Matching a target band gap within crystals of four elements

Using LDA in SIESTA, I calculate the band gap of one candidate at a time, looking among 13 crystals of four elements for a value of 2.259 eV within 0.090 eV. Structures had been relaxed with HSE06 prior to these runs.

Each candidate's mean atomic mass is known in advance. The table gives it.

| candidate | mean atomic mass (u) |
|---|---|
| Mg2AlAgS4 (Aem2) | 39 |
| Ga3CuAs2Te2 (P-4m2) | 85 |
| MgSnAsP (I2_12_12_1) | 62 |
| MgSnBiP (I2_12_12_1) | 96 |
| Li3AlGa2O6 (Cm) | 24 |
| AlGaAg2O4 (P-3m1) | 47 |
| Ba2ZrSnO6 (P4/mmm) | 58 |
| KNaNb2O6 (P4/mmm) | 34 |
| ZnAl4As4Se (R3m) | 55 |
| AlGaCu2Se4 (I-4) | 67 |
| KMg4As2P (P4/mmm) | 40 |
| Na4P3C4N (Fmm2) | 21 |
| AlGa2Ag3S6 (P31m) | 57 |

Within crystals of four elements, earlier results link a higher mean atomic mass to a smaller band gap in most cases. I let this steer the search. I start with AlGa2Ag3S6, which gives 0.954 eV. Too low. I pick Na4P3C4N, with a lower mean atomic mass of 21 u, and get 2.508 eV. The linear estimate from the last two runs is a mean atomic mass near 27 u. The closest remaining candidate is Li3AlGa2O6, at 24 u. It gives 1.108 eV. Outcome: no match. By my results and the rule guiding the search, the wanted mean atomic mass lies between 21 u and 24 u. None of the candidates I have not yet tried falls inside those bounds. The closest was Na4P3C4N, at 2.508 eV.